Target: a lattice parameter a of 2.659 Å for CoIrRu (P3m1), to within 0.002 Å. Variable: pressure. Calculations: SevenNet-0, SevenNet. Calculations are available only at 0, 3, 6 and 12 GPa.

An initial calculation at 0 GPa gives 2.668 Å. It is known that pressure usually shortens the lattice parameters. As the value so far is too high, the search continued with 3 GPa. The result was 2.660 Å. This is within the tolerance of the target, and the search ends.